# Biaxial strain in the (001) plane required for a given density in TiO2 (rutile)

Task: find the biaxial strain in the (001) plane at which TiO2 (rutile) has a density of 4.318 g/cm³ (tolerance 0.009 g/cm³). Calculations are run with PBEsol in the unnamed code. Calculations can be carried out at -1.5, -0.75, 0, +0.75 and +1.5 % and at no other settings.

At 0 %, 4.281 g/cm³ is obtained. Result so far: too low. It is known that stretching a crystal usually lowers its density. Accordingly, -1.5 % was run next and gave 4.367 g/cm³. The linear estimate is about -0.65 %. Nearest setting: -0.75 %. Result: 4.324 g/cm³. This falls within the tolerance, so no further settings were tried.

A record of all runs, in chronological order, is given below.

| strain (%) | density (g/cm³) |
|---|---|
| 0 | 4.281 |
| -1.5 | 4.367 |
| -0.75 | 4.324 |